Finding the share of Ni replaced by Cu at which Ni (fcc) reaches a target bulk modulus

At what share of Ni replaced by Cu does Ni (fcc) reach a bulk modulus of 164 GPa, within 2 GPa? Calculations with MEAM in LAMMPS can answer that, as follows. Of all the settings one might want, only 0, 25, 50, 75 and 100 % can actually be computed.

At 0 % the result is 188 GPa.

At an end of the range, the first value was too high. There is nothing further out to try, so the search steps inward to 50 %, where the value is 165 GPa.

That is within tolerance of the target, so the search stops here.